The aim was to find the thickness of a film with (110) faces that brings the mean nearest-neighbour distance of Si2N2O (Cmc2_1) to 1.660 Å, within 0.001 Å. I calculated it with PBEsol in Quantum ESPRESSO 7.5. I can only run the calculation at the following settings: 4.7, 9.4, 14.1 and 18.8 Å.

At 18.8 Å, the first run gives 1.663 Å.
The first run was at an extreme setting and gave a value that was too high. Only settings on one side of it remain, so I continued with 9.4 Å, which gives 1.655 Å.
Since the target falls between the results at 9.4 Å and 18.8 Å, the next run was at 14.1 Å, between the two. The result is 1.660 Å.
This is within the tolerance, so I ended the search here.

The table below records every run, in the order in which I performed them.

```
thickness (Å),mean nearest-neighbour distance (Å)
18.8,1.663
9.4,1.655
14.1,1.660
```